Let's search 8 crystals of space group P3m1 for one whose effective electron mass comes to 0.064 mₑ, within 0.006 mₑ, calculating one candidate at a time with PBE in the unnamed code.

So we start from what earlier calculations give for the band gap of each candidate:

| candidate | band gap (eV) |
|---|---|
| ZrSi3C4 | 0.9 |
| Ga3InN4 | 0.6 |
| Sc3Ga5N8 | 1.9 |
| Zn2CdTe3 | 0.7 |
| Zn3HgSeS3 | 0.7 |
| MgZnCdTe3 | 1.0 |
| MgZnTe2 | 1.2 |
| Mg3ZnHg2Te6 | 0.4 |

Earlier results for crystals of space group P3m1 show that those with a larger band gap mostly have a larger effective electron mass, so we use that to choose.

The first candidate is MgZnCdTe3, and it gives 0.099 mₑ.

The result exceeds the target, and the search turns to a smaller band gap. The choice is ZrSi3C4, at 0.9 eV, which yields 0.671 mₑ.

So ZrSi3C4 is a step the wrong way, which tells us there's more to this than the band gap. To bring the value down to the target, we chose a crystal with a smaller band gap, namely Mg3ZnHg2Te6 at 0.4 eV. The result is 0.061 mₑ.

So this is the crystal we were looking for.